### Finding the strain along [001] under uniaxial stress that gives Ga2InAs3 (Imm2) a wanted volume per atom

The task in this entry is to find the strain along [001] under uniaxial stress at which the volume per atom of Ga2InAs3 (Imm2) comes to 25.86 Å³, with a tolerance of 0.02 Å³. I use PBE in the unnamed code. Only the settings 0, +1.5, +3 and +4.5 % are open to calculation.

The first run, at 0 %, gives 25.56 Å³.

I next try +3 %, because the current value is too low and stretching a crystal usually gives it more volume. The run gives 25.86 Å³.

This meets the target of 25.86 Å³ within the tolerance, so no further run is needed.